One candidate at a time, the band gap is calculated with HSE06@PBE in GPAW 26.7.0 until one of 14 crystals of space group P3m1 gives 0.4 eV within 0.1 eV. All structures had been relaxed with PBE prior to the calculations. Candidates with their known mean atomic mass:

| candidate | mean atomic mass (u) |
|---|---|
| In6AsP5 | 76.56 |
| AlGaBP3 | 33.41 |
| CsRbGeF6 | 45.00 |
| YGaSb2 | 100.54 |
| MgSnO2 | 43.75 |
| Ga6AsP5 | 54.01 |
| Zn5CdSeS5 | 56.55 |
| Cs3BiSbCl9 | 74.89 |
| Al6AsP5 | 32.64 |
| AgAsSe2 | 85.18 |
| Zn8Te3SeS4 | 69.57 |
| B2SbP | 43.59 |
| Mg3ZnO4 | 25.29 |
| NaLiSO | 19.50 |

Among crystals of space group P3m1, those with a higher mean atomic mass have mostly had a smaller band gap in earlier results. The choice follows this trend.

Run 1: AgAsSe2. Result 0.8 eV. A higher mean atomic mass should lower the result. Candidate YGaSb2 (100.54 u) gives 0.5 eV. This crystal meets the target within tolerance, found after two runs. End of search.